We seek the pressure at which TiSi2O6 (C2) has a density of 2.66 g/cm³, within 0.04 g/cm³. The answer comes from PBE calculations in VASP. We can compute results at 0, 2.5, 5, 7.5 and 10 GPa, and at no other setting.

A first run at 0 GPa gives 2.40 g/cm³. The current result is too low. Because pressure raises the density, the search turned to 5 GPa, which gave 2.85 g/cm³. By a linear estimate from the last two runs, the target lies near 2.9 GPa. The closest setting is 2.5 GPa. Its result is 2.65 g/cm³. This matches the target within the tolerance, so the search ends after three runs.

The table shows the full set of runs in their original order.

```json
[
  {"pressure (GPa)": 0, "density (g/cm³)": 2.40},
  {"pressure (GPa)": 5, "density (g/cm³)": 2.85},
  {"pressure (GPa)": 2.5, "density (g/cm³)": 2.65}
]
```